**Strain along [001] under uniaxial stress required for a target mean nearest-neighbour distance in TiMo (Cmmm)**

Calculations with PBE in Quantum ESPRESSO determine the strain along [001] under uniaxial stress at which TiMo (Cmmm) has a mean nearest-neighbour distance of 2.708 Å, to within 0.002 Å. Runs are available only at 0, +1, +2 and +3 %.

The first run, at 0 %, gives 2.679 Å. The last result was too low. Given that stretching a crystal usually moves its atoms apart, +1 % is chosen next. It yields 2.694 Å.

From a straight line through the two latest results, the target is expected near +1.9 %. At +2 %, the nearest setting available, the result is 2.709 Å. This meets the target. Result: +2 %, 2.709 Å, after three runs.